Here the task is to pick, out of 11 point defects in crystals that contain silver, one whose defect formation energy is 3.2 eV, within 0.1 eV. Each candidate is run separately with PBEsol in VASP 6.6.1.

Here is the maximum shift of a host atom for each candidate, taken from earlier calculations:

| candidate | crystal structure | defect | max. shift of a host atom (Å) |
|---|---|---|---|
| CdAg3 | P6_3/mmc | Cd vacancy, cell of 23 atoms | 0.052 |
| Al3Cu2Ag | P2/m | Ag vacancy, cell of 35 atoms | 0.110 |
| Ag3SbS3 | R3c | Sb vacancy, cell of 27 atoms | 0.629 |
| Ag2O | Pn-3m | Ag vacancy, cell of 23 atoms | 0.292 |
| Cu7AgO4 | R-3m | Cu vacancy (site 2 of 3), cell of 23 atoms | 0.103 |
| Al3CoAg2 | P3m1 | Co-on-Ag antisite (next to 6 Ag, 3 Al and 3 Co), cell of 24 atoms | 0.266 |
| Ag3As | P6_3cm | As vacancy, cell of 23 atoms | 0.575 |
| Na6LiAgS4 | C2/m | Na vacancy (4-fold site), cell of 23 atoms | 0.760 |
| Ag3Pt | Cu3Au type | Ag vacancy, cell of 31 atoms | 0.071 |
| AgSbS2 | C2/c | Sb vacancy, cell of 31 atoms | 0.976 |
| AgBr | rock salt | Ag interstitial, cell of 33 atoms | 0.288 |

Earlier results for point defects in crystals that contain silver show that those with a larger maximum shift of a host atom mostly have a higher defect formation energy, which helps guide the choice.

A first run on the Sb vacancy in Ag3SbS3 yields 2.6 eV. The value falls short, so the choice falls on the Na vacancy in Na6LiAgS4, which has a larger maximum shift of a host atom of 0.760 Å. It gives 3.2 eV. It falls within the tolerance, so the crystal has been found.